**The share of Cd replaced by Mg required for a chosen effective electron mass in ZnCd3Te4 (Cm)**

Our task is to locate the share of Cd replaced by Mg that brings the effective electron mass of ZnCd3Te4 (Cm) to 0.133 mₑ, within 0.005 mₑ, by means of r2SCAN calculations in VASP. All structures entered the calculations in the form obtained from an earlier relaxation with PBEsol. The admissible settings for a run are 0, 33.3, 66.7 and 100 %. No other values can be treated.

The calculation at 0 %, our starting point, gives 0.105 mₑ.

The first run was placed at one end of the range of settings, and its result came out too low. Only settings on one side are left to try, so the search moves to 33.3 %, which gives 0.132 mₑ. This agrees with the target within the tolerance, and the search concludes.